### Selecting among crystals that contain strontium by elastic constant C13

Calculations with MACE at the MACE-MPA-0 level are applied to 13 crystals that contain strontium, one at a time, to find a crystal whose elastic constant C13 is 87.4 GPa within 3.0 GPa.

The formation energy of each candidate is known from earlier calculations and is listed in the following table.

```
candidate	formation energy (eV/atom)
SrGe4 (I4/mmm)	-0.21
Sr3Rh2O7 (I4/mmm)	-1.93
SrPbO3 (P3m1)	-1.69
Sr2SnPbO6 (P4/mmm)	-2.04
SrMgCuAs2 (P3m1)	-0.66
SrAl2SnO6 (P4/mmm)	-2.43
BaSr2Nb3O9 (P4/mmm)	-2.91
SrMnPbBi (I4/mmm)	-0.17
SrHfZn2 (P4/mmm)	-0.10
SrGa2Pd2 (I4/mmm)	-0.73
Sr2TiBiO6 (P4/mmm)	-2.52
SrCaNb2O6 (P4/mmm)	-2.86
BaSr2Ru3O9 (P4/mmm)	-1.88
```

Since earlier results for crystals that contain strontium show that those with a higher formation energy mostly have a lower elastic constant C13, the formation energy of each candidate offered a guide to where its elastic constant C13 would lie. The search starts with Sr2SnPbO6, for which the calculation gives 67.1 GPa. Too low a result leads next to Sr2TiBiO6, whose formation energy of -2.52 eV/atom is lower, and the calculation gives 58.0 GPa. Contrary to the guiding rule, the result for Sr2TiBiO6 lies further from the target, so factors other than the formation energy also play a part. Since the target is undershot, the next candidate is BaSr2Nb3O9, whose formation energy is lower at -2.91 eV/atom, and it returns 89.1 GPa. As this result meets the target within the tolerance, this crystal is the one being looked for, and the search was complete after three runs.